The aim here is to find the biaxial strain in the (0001) plane at which GaIn3O6 (R3) has a minimum direct gap of 3.041 eV to within 0.010 eV. We address this with HSE06@PBE in GPAW 26.7.0. Structural relaxation was carried out separately, with PBEsol, ahead of these calculations. Runs are available at -1, 0, +1 and +2 % and at no other settings.

Beginning at 0 %, we find 2.981 eV. This is too low. We needed a second point to see which direction helps and chose +2 %, which gives 2.812 eV. Following a straight line through the two most recent runs, we expect the target around -0.7 %. At -1 %, the nearest available setting, we obtain 3.043 eV. The result falls within the tolerance, so this setting is the one we keep.